Problem: at which biaxial strain in the (10-10) plane does the in-plane stress of In2SbAs (R3m) reach 0.9 GPa, within 0.1 GPa? I answer this with PBEsol calculations in the unnamed plane-wave code. For the calculations, I am limited to -1, -0.5, +0.5 and +1 %.

Starting at -1 %, I get -0.9 GPa. So far the value is too low. From physics, more stretching needs more tensile stress. I therefore continue with -0.5 %, and the result is -0.4 GPa.

A straight line through the last two runs reaches the target at about +0.80 %. The nearest available setting is +1 %, which gives 0.8 GPa. That is close enough to the target of 0.9 GPa, and I stop.